Calculations with PBEsol, run in VASP, are used to find the biaxial strain in the (100) plane that brings the density of TaNbRu2 (P4/mmm) to 12.262 g/cm³, allowing 0.040 g/cm³ either way. Any answer has to come from a short list, since runs are available at -3, -1.5, 0, +1.5 and +3 % and nowhere in between.

A first calculation at 0 % comes out at 12.691 g/cm³.

Because stretching a crystal usually lowers its density, a value that is too high points towards +1.5 %. Running that setting yields 12.465 g/cm³.

Drawing a straight line through the two most recent results puts the target near +2.8 %. We run at +3 %, the closest setting on offer, and get 12.234 g/cm³.

Close enough to the target of 12.262 g/cm³, that result ends the search.